Which of the 11 crystals that contain germanium has a density of 8.22 g/cm³, to within 0.10 g/cm³? Calculations with PET-OMat-S in UPET answer this, taking one candidate at a time.

For every candidate the mean atomic mass is available in advance:

```
candidate    structure  mean atomic mass (u)
Ge3C            P6_3mc                 57.48
Si5Ge4Pb3C4         Pm                 68.79
BaNi2GeAs           Cm                 80.45
Ge3Sn            P-3m1                 84.15
NbGe2           P6_222                 79.39
Hf2GeSn3N8          Pm                 64.13
Si3Ge            P-4m2                 39.22
Si2Ge3Pb            Cm                 80.21
Zr4Si3Ge          P2/m                 65.22
HfTiGe             R3m                 99.66
Zr3HfPt4Ge4      P-43m                126.92
```

Earlier results for crystals that contain germanium show that those with a higher mean atomic mass mostly have a higher density. This guides the choice of the next candidate. Run 1: Si2Ge3Pb, 5.29 g/cm³. Too low. Next: Zr3HfPt4Ge4, with a higher mean atomic mass (126.92 u). Result: 10.63 g/cm³. A straight line through the last two results puts the target at a mean atomic mass of about 105.84 u. Of the crystals left, HfTiGe comes nearest, with 99.66 u, and gives 8.28 g/cm³. The tolerance is met, and this crystal is the one looked for. The search took three runs.